### Searching crystals of four elements for a target maximum zone-centre phonon frequency without LO shift

Among 13 crystals of four elements, we want the one whose maximum zone-centre phonon frequency without LO shift lies within 20.0 cm⁻¹ of 418.6 cm⁻¹. We calculate the maximum zone-centre phonon frequency without LO shift for one candidate at a time with PBE, using CP2K 2026.2. The table below lists the bulk modulus of each candidate, taken from earlier calculations.

```
candidate   structure  bulk modulus (GPa)
YNbGe2O8          I-4               179.9
ZnHgSiSe4         I-4                32.2
Al2GaSbP2        P3m1                63.6
BaSrZn2Ge2      P-6m2                40.4
In4Sb2AsP        P3m1                43.0
Al4AsP2N          R3m                85.7
Hg3TeSeS         P3m1                40.6
Cd2WMoO8           P2               105.9
AlGaCu2Se4      P-3m1                55.0
LaSc2S4I       P4/mmm                51.6
TiSi2SnO8        Immm               220.5
ZrHfPb2O6      P4/mmm               160.4
PtIrWMo          Pmm2               310.1
```

In earlier results for crystals of four elements, candidates with a higher bulk modulus mostly showed a higher maximum zone-centre phonon frequency without LO shift. That trend guides the selection here.

The calculation for Al4AsP2N, our first candidate, returns 662.4 cm⁻¹.

Since the value is too high, the next choice is ZnHgSiSe4, whose bulk modulus of 32.2 GPa is lower. It yields 403.1 cm⁻¹.

That meets the requirement, and this crystal is the one the search was after. The search took two runs.